At which biaxial strain in the (001) plane does the minimum direct gap of HfSiO4 (Cmmm) reach 2.42 eV, within 0.02 eV? Calculations with r2SCAN+rVV10 in VASP should answer this. All structures had been relaxed with PBE before these calculations. Calculations can be done at -3, -2, -1 and 0 % and at no other setting.

A first run at -2 % comes out at 2.55 eV. That is too high. One run alone does not tell which way to go, so the next is at 0 %. It gives 2.39 eV.

Now the target is bracketed by -2 % and 0 %. A run at -1 % gives 2.47 eV. Between -1 % and 0 % there are no other settings, and the target of 2.42 eV lies between their results. Neither result is within the tolerance, so no setting fits. The best we have is 0 %, giving 2.39 eV. A linear estimate places the target near -0.4 %.